Which of 15 crystals of space group Imma has a net spin moment per atom of 0.955 μB, within 0.030 μB? I calculate the net spin moment per atom one candidate at a time with PBEsol in VASP 6.6.1. For each candidate, the mean nearest-neighbour distance is already known from earlier calculations:

```
candidate  mean nearest-neighbour distance (Å)
CaTi2S4                                 2.3878
FePdB2                                  1.9908
RuPbO3                                  2.0898
MnFeNiO4                                1.9109
FeCoB2                                  1.9465
SrRuO3                                  2.0743
CoRh                                    2.5597
FePtB2                                  2.0007
SrMnPt                                  2.8725
VZnCrO4                                 1.9568
CoIrW                                   2.5152
CaRuO3                                  2.0336
Li2NiCuO4                               1.9420
SrFePt                                  2.7875
FeNiB2                                  1.9338
```

Within crystals of space group Imma, earlier results link a larger mean nearest-neighbour distance to a larger net spin moment per atom in most cases. I let this steer the search.

The search begins with FeNiB2, with a net spin moment per atom of 0.185 μB.

Since the value falls short, I move to a larger mean nearest-neighbour distance and choose CoRh (2.5597 Å). The result is 0.949 μB.

This is the crystal I was looking for, so the search ends here.